To find the isotropic strain at which the shortest interatomic distance of BN (zinc blende) comes to 1.574 Å, give or take 0.003 Å, I did a series of LDA runs in the unnamed code. Runs are possible at -3, -2.5, -2, 0, +0.5, +1, +1.5, +2, +2.5 and +3 % and at no other settings.

At +0.5 % the result is 1.558 Å. The result so far is too low. Since stretching the lattice lengthens the bonds, I moved to +1 %, which gives 1.566 Å. Drawing a straight line through the last two results puts the target near +1.50 %. So next is +1.5 %, giving 1.574 Å. This meets the target of 1.574 Å within the tolerance, and I stopped after three runs.